Finding the pressure that gives Zn3SeS2 (P6_3mc) the wanted lattice parameter c

The aim here is to find the pressure at which Zn3SeS2 (P6_3mc) has a lattice parameter c of 18.6935 Å, within 0.0300 Å. The calculations use PBEsol in VASP. Runs exist for 0, 2, 4, 6 and 8 GPa and for no other settings.

The search begins at 0 GPa, with a result of 18.9735 Å. The value so far is too high. Since pressure usually shortens the lattice parameters, the next setting to try is 2 GPa, which gives 18.8248 Å. A straight line through the last two runs reaches the target at about 3.8 GPa. The nearest available setting is 4 GPa, which gives 18.6935 Å. It is within the tolerance, so the search is done after three runs.